At which strain along [100] under uniaxial stress does W4TeS7 (Cm) reach a density of 8.55 g/cm³, within 0.01 g/cm³? I worked this out with GFN1-xTB calculations in tblite 0.8.0. Only -1.6, -0.8, 0, +0.8 and +1.6 % are available as settings for these runs.

First I tried 0 % and got 8.63 g/cm³.

With the current value too high, and given that stretching a crystal usually lowers its density, the sensible next step was +0.8 %. It produced 8.59 g/cm³.

The last two runs, joined by a straight line, point to roughly +1.60 %. I used +1.6 %, the closest available, and it gave 8.54 g/cm³.

With that, the target of 8.55 g/cm³ is met within the tolerance, and the search is done.